The task is to find which of 11 films that contain calcium has a density of states near the Fermi level of 1.43 states/eV per atom, within 0.04 states/eV per atom. The density of states near the Fermi level is calculated for one candidate at a time, with PBE in VASP.

From earlier calculations, the mean nearest-neighbour distance of each candidate is already known, and the values are listed below.

\begin{tabular}{lrrr}
\hline
candidate & crystal structure & film & mean nearest-neighbour distance (Å) \\
\hline
CaZrCu2Sn2(11-20) & R3m & 6.7 Å & 2.692 \\
Ca2N(11-20) & R-3m & 3.6 Å & 2.202 \\
CaAg(001) & Cmcm & 11.7 Å & 3.012 \\
BaSr2CaMg4(010) & – & 8 Å, Ca at the surface & 3.276 \\
CaYSi4(11-20) & – & 8 Å, Y at the surface & 2.608 \\
CaMnBi2(100) & P4/nmm & 4.6 Å & 2.937 \\
CaLaMg2(11-20) & – & 7 Å, La at the surface & 3.352 \\
CaSn(100) & Cmcm & 4.8 Å & 3.028 \\
Ca2LaY(0001) & – & 9 Å, Ca at the surface & 3.546 \\
CaSi(001) & Cmcm & 7.8 Å & 2.749 \\
Ca2AgSi(010) & Amm2 & 5.9 Å & 2.854 \\
\hline
\end{tabular}

Among films that contain calcium, a larger mean nearest-neighbour distance has mostly gone together with a higher density of states near the Fermi level in earlier results. This trend, which we apply only within films that contain calcium, guides our choice.

1. Beginning with Ca2AgSi(010), we find a density of states near the Fermi level of 0.71 states/eV per atom.
2. The result is too low, so we pick Ca2LaY(0001), which has a larger mean nearest-neighbour distance of 3.546 Å. Its calculation gives 1.48 states/eV per atom.
3. Drawing a straight line through the last two results, we expect the target near a mean nearest-neighbour distance of 3.501 Å. The closest remaining candidate is CaLaMg2(11-20) (3.352 Å), which yields 1.46 states/eV per atom.

This crystal satisfies the target of 1.43 states/eV per atom, which ends the search.